For MgZnCdO3 (Cm), we look for the pressure that brings the lattice parameter a to 10.91 Å, to within 0.01 Å, using PBEsol calculations in VASP 6.6.1. The available settings are limited to 0, 4, 8 and 12 GPa.

First up is 0 GPa, giving 11.10 Å. 8 GPa comes next, because the value is too high and pressure usually shortens the lattice parameters. This run gives 10.91 Å. This result is within tolerance, and the search is done.